This section determines, by PET-OMat-S calculations in UPET, the biaxial strain in the (110) plane that brings the strain normal to the plane of Zr3Au (Pm-3n) to −0.8 % with a tolerance of 0.2 %. Calculations can be run only at the following settings: -2, -1, +1 and +2 %.

Starting at −2 % yields 1.8 %. It is known that a crystal that is stretched in a plane usually gets thinner across it. With the present value too high, the search therefore moves to +1 %, which returns −0.9 %. The result is within tolerance, which concludes the search.